### Tuning the volume per atom of Cu3N (Pm-3m) by pressure

The aim was to find the pressure at which the volume per atom of Cu3N (Pm-3m) reached 13.80 Å³, within 0.04 Å³. This was done with r2SCAN calculations in the unnamed plane-wave code. The calculations were restricted to the settings -2, -1, 0, 0.9, 9, 15, 22.5 and 30 GPa, and no other values were accessible.

A first run was made at 0 GPa and gave 13.58 Å³. The value so far was too low. Since pressure lowers the volume per atom, the next run used -2 GPa, which gave 13.80 Å³. The search was therefore finished, having reached 13.80 Å³ within the tolerance.